## Search among crystals that contain magnesium for a target elastic constant C12

Among 12 crystals that contain magnesium, a crystal with an elastic constant C12 of 69 GPa, within 3 GPa, is sought. Calculations with PET-OMat-S in UPET 0.3.1 are carried out for one candidate after another. Values of the volume per atom from earlier calculations are given below for all candidates.

| candidate | volume per atom (Å³) |
|---|---|
| CaMgFe4O8 (R3m) | 11.793 |
| MgAl3Si8 (R-3m) | 18.132 |
| Y3Mg4Sc (Im-3m) | 26.405 |
| MgCrN2 (P6_3/mmc) | 8.623 |
| Ca2MgNiO6 (P4/mmm) | 11.587 |
| Mg2Hg2SeS3 (P3m1) | 25.901 |
| MgTiHg6 (P-6m2) | 21.871 |
| Mg5TeSe2S2 (R3m) | 26.704 |
| Mg2CoAg (P4/mmm) | 16.086 |
| Mg4CdTeS4 (R3m) | 25.496 |
| MgMnC2O6 (R-3) | 10.194 |
| LaMgTl (P-62m) | 28.892 |

For crystals that contain magnesium, earlier results indicate that the elastic constant C12 mostly falls as the volume per atom rises. Candidates were therefore chosen on this basis.

The first candidate is Mg5TeSe2S2, and its elastic constant C12 comes out as 36 GPa.

With the result too low, MgTiHg6 is taken next, as its volume per atom of 21.871 Å³ is smaller. It gives 44 GPa.

A crystal with a smaller volume per atom is required, as the last value is too low. MgAl3Si8, whose volume per atom is 18.132 Å³, yields 52 GPa.

The straight line through the two latest results indicates a volume per atom of about 10.187 Å³. Among those left, MgMnC2O6, at 10.194 Å³, is nearest. It yields 70 GPa.

The target of 69 GPa is matched within the tolerance by this crystal, and the search was closed after four runs.